Searching selenium-doped crystals that contain sulfur for a target gap between filled and empty levels

Which of 13 selenium-doped crystals that contain sulfur has a gap between filled and empty levels of 0.37 eV, within 0.04 eV? We calculate the gap between filled and empty levels one candidate at a time with PBE+D3(BJ) in VASP. For each candidate, the change in volume per atom is known from earlier calculations and appears below.

| candidate | crystal structure | defect | change in volume (%) |
|---|---|---|---|
| BiSBr | Pnma | Se-doped, cell of 24 atoms | 1.19 |
| Hg3TeS2 | C2 | Se-doped, cell of 24 atoms | 0.70 |
| SnS2 | P6_3mc | Se-doped, cell of 24 atoms | 1.01 |
| ZrHf2S6 | P-3m1 | Se-doped, cell of 36 atoms | 0.62 |
| BiSbTe2S | R3m | Se-doped, cell of 35 atoms | 0.54 |
| Bi4Te3S3 | R3m | Se-doped, cell of 30 atoms | 0.62 |
| Mo2TeS3 | Cm | Se-doped, cell of 24 atoms | −1.38 |
| WMoTe2S2 | P3m1 | Se-doped, cell of 24 atoms | 1.06 |
| HgS | P3_221 | Se-doped, cell of 24 atoms | 0.83 |
| MoTeS | P-3m1 | Se-doped, cell of 24 atoms | −1.10 |
| BiSb3Te4S2 | R3m | Se-doped, cell of 30 atoms | 0.66 |
| ZrSnS4 | P-3m1 | Se-doped, cell of 36 atoms | 0.66 |
| Sb2S3 | R-3m | Se-doped, cell of 35 atoms | 0.59 |

For selenium-doped crystals that contain sulfur, earlier results suggest a simple guide: a larger change in volume per atom usually comes with a larger gap between filled and empty levels.

1. For Se-doped Hg3TeS2, the first candidate, we obtain 0.63 eV.
2. That is too high, so the next candidate should have a smaller change in volume per atom: Se-doped Sb2S3, with 0.59 %. It gives 0.19 eV.
3. That is too low, so the next candidate should have a larger change in volume per atom: Se-doped BiSb3Te4S2, with 0.66 %. It gives 0.38 eV.

With this result within the tolerance, we have found our crystal after three runs in total.